I searched for the biaxial strain in the (100) plane at which the basal-plane lattice thermal conductivity at 300 K of SnO2 (rutile) is 29.27 W/(m K), give or take 0.20 W/(m K), using PET-OMat-S+D3(BJ) in UPET. Only -0.75, 0, +0.75 and +1.5 % are available as settings for these runs.

I started at 0 %, which gave 31.33 W/(m K).
The value was above the target, so I added a run at +1.5 % to see the direction. That gave 28.36 W/(m K).
A straight line through the last two runs reaches the target at about +1.04 %. The nearest setting available is +0.75 %, which gave 29.19 W/(m K).
This lands close enough to the target of 29.27 W/(m K), and the search ended after three runs.